This section searches 11 crystals of space group Cm for one whose Young's modulus equals 145.36 GPa, allowing a deviation of 4.00 GPa. Each candidate is calculated separately in UPET with PET-OMat-S+D3(BJ).

The following table lists the mean nearest-neighbour distance of the candidates, taken from earlier calculations.

| candidate | mean nearest-neighbour distance (Å) |
|---|---|
| ZrHf3SeS7 | 2.5488 |
| WMoSe3S | 2.4866 |
| WMo3S8 | 2.3992 |
| InSb3Te4Se2 | 2.9307 |
| Sc2Bi2Te3S3 | 2.7237 |
| GaIn7S8 | 2.4974 |
| Al2In4Se3S3 | 2.5453 |
| AlGa3In2N6 | 1.9671 |
| MnCdS2 | 2.4254 |
| Al3SbAsP | 2.4400 |
| WMoO4 | 2.0461 |

For crystals of space group Cm, previous results suggest that the mean nearest-neighbour distance and the Young's modulus tend to move in opposite directions: those with a larger mean nearest-neighbour distance mostly have a lower Young's modulus. This serves as a guide in the present search.

The first candidate is AlGa3In2N6, with a Young's modulus of 216.40 GPa. The result is above the target, which points to a crystal with a larger mean nearest-neighbour distance. For WMo3S8, with a mean nearest-neighbour distance of 2.3992 Å, the value obtained is 90.07 GPa. Since the result falls short of the target, the next candidate is chosen with a smaller mean nearest-neighbour distance. This is WMoO4, with a mean nearest-neighbour distance of 2.0461 Å, and its calculation yields 146.58 GPa. The target is met by WMoO4, at 146.58 GPa, after three runs in total.